We look for the biaxial strain in the (0001) plane at which the minimum optical phonon frequency of CaGaSiH (P3m1) reaches 163.6 cm⁻¹ within 1.0 cm⁻¹, and answer this with PBEsol calculations in GPAW. Calculations are possible at -3, -1.5, 0, +1.5 and +3 % and at no intermediate or further settings.

We start at 0 % and obtain 158.0 cm⁻¹. This lies below the target, and a single run does not show which way to go, so we make a second run at +3 %, which gives 146.5 cm⁻¹.

Drawing a straight line through the last two results, we expect the target at about -1.5 %. The nearest setting, -1.5 %, yields 162.9 cm⁻¹. The result meets the target within the tolerance, and the search stops after three runs.